Using rVV10 in the unnamed plane-wave code, we calculate the maximum zone-centre phonon frequency without LO shift of one candidate at a time, looking among 9 crystals of space group Cm for one that gives 257.1 cm⁻¹ within 7.0 cm⁻¹. The table below lists the bulk modulus of each candidate, taken from earlier calculations.

```json
[
  {"candidate": "Sb4TeSe5", "bulk modulus (GPa)": 37.3},
  {"candidate": "Ge7SnSe8", "bulk modulus (GPa)": 28.6},
  {"candidate": "NbMoS4", "bulk modulus (GPa)": 55.0},
  {"candidate": "WMoTe2S2", "bulk modulus (GPa)": 44.0},
  {"candidate": "ZrHf2Se4S2", "bulk modulus (GPa)": 36.3},
  {"candidate": "WMoTe4", "bulk modulus (GPa)": 40.0},
  {"candidate": "Sc3BiTe2Se4", "bulk modulus (GPa)": 34.4},
  {"candidate": "W3Te5O", "bulk modulus (GPa)": 40.5},
  {"candidate": "W3Te5Se", "bulk modulus (GPa)": 41.3}
]
```

Among crystals of space group Cm, earlier results show that the maximum zone-centre phonon frequency without LO shift is mostly higher when the bulk modulus is higher. This guides our choice of candidate. Starting with W3Te5O, we get a maximum zone-centre phonon frequency without LO shift of 467.9 cm⁻¹. Too high. The next candidate should have a lower bulk modulus, so we take Ge7SnSe8, at 28.6 GPa, and get 208.6 cm⁻¹. To bring the value up toward the target, we try Sc3BiTe2Se4, with a higher bulk modulus of 34.4 GPa. The result is 255.5 cm⁻¹. This lies within the tolerance, so the search ends with this crystal.